Volume per atom of PdAs2O6 (P-31m) as a function of biaxial strain in the (10-10) plane

This section determines, by PET-MAD-S 1.6 calculations in UPET, the biaxial strain in the (10-10) plane that brings the volume per atom of PdAs2O6 (P-31m) to 10.61 Å³ within 0.01 Å³. The set of permitted settings is restricted to -1, -0.5, 0, +0.5 and +1 %.

A first calculation at −0.5 % returns 10.48 Å³. It is known that stretching a crystal usually gives it more volume. With the present value too low, the next run uses +0.5 % and gives 10.61 Å³. With this result the target of 10.61 Å³ is reached within the tolerance, and the search stops.